Target: a mean nearest-neighbour distance of 2.0394 Å, within 0.0200 Å. Candidates: 13 crystals of 5 elements. Method: PBEsol in VASP, one calculation per candidate.

Each candidate's mean atomic mass is already available. Here they are.

```
candidate,structure,mean atomic mass (u)
Y2GaRe4GeC2,Amm2,108.90
Mn2Fe2Co10NiPd,I4/mmm,61.00
Sn2Pb4TeSe4S,Amm2,128.48
Ti2MnAl2FeNi2,P-4m2,47.23
Ca2MgCd2HgO6,Cm,52.16
Mg3SiGe2P3N3,P31m,31.77
YAl2Ga2InAs6,Cm,70.56
BaSrZrSnO6,P4_2/mmc,53.09
KLaHfBiO6,F-43m,66.15
HfWSiGeO8,Imm2,49.25
Ba4Ge2TeSe4S3,Pm,88.16
Ga12BiSb4AsP6,Cm,74.73
Al3Ga2InPN5,Cm,36.35
```

Previous results for crystals of 5 elements point to a simple pattern. Where the mean atomic mass is higher, the mean nearest-neighbour distance is mostly larger as well, and the search follows that.

We start with HfWSiGeO8. Its mean nearest-neighbour distance comes out at 1.8541 Å. Below target. Next is YAl2Ga2InAs6, chosen for its higher mean atomic mass (70.56 u), and it gives 2.4894 Å. A straight line through the last two results puts the target at a mean atomic mass of about 55.47 u. Of the crystals left, BaSrZrSnO6 comes nearest, at 53.09 u, and gives 2.2273 Å. That is too high, so a crystal with a lower mean atomic mass is next: Ca2MgCd2HgO6, whose mean atomic mass is 52.16 u. It gives 2.1768 Å. The search ends without a match. Based on the results so far and the rule guiding the search, the wanted crystal should have a mean atomic mass between 49.25 u and 52.16 u, but none of the untried candidates falls in that range. The closest result was Ca2MgCd2HgO6's, at 2.1768 Å. This took four runs in total.